Finding the biaxial strain in the (100) plane that gave WSnO5 (Pmc2_1) a set volume per atom

Task: find the biaxial strain in the (100) plane at which the volume per atom of WSnO5 (Pmc2_1) reached 17.290 Å³, within 0.070 Å³. Calculations were run with PBEsol in VASP. We could run the calculations at 0, +1, +2 and +3 %, and at no other settings.

The first run, at 0 %, gave 16.445 Å³. Since the value was too low and stretching a crystal usually gives it more volume, the setting was moved to +1 %. That run gave 16.807 Å³. A straight line through the last two runs reached the target at about +2.3 %. The nearest available setting was +2 %, which gave 17.163 Å³. The last step went the right way but not far enough, so the next run was at +3 %, further on. It gave 17.509 Å³. No setting met the target of 17.290 Å³. The neighbouring settings +2 % and +3 % bracketed it, but neither result was within the tolerance. The closest was +2 %, with 17.163 Å³. A straight line between the two results reached the target at about +2.4 %.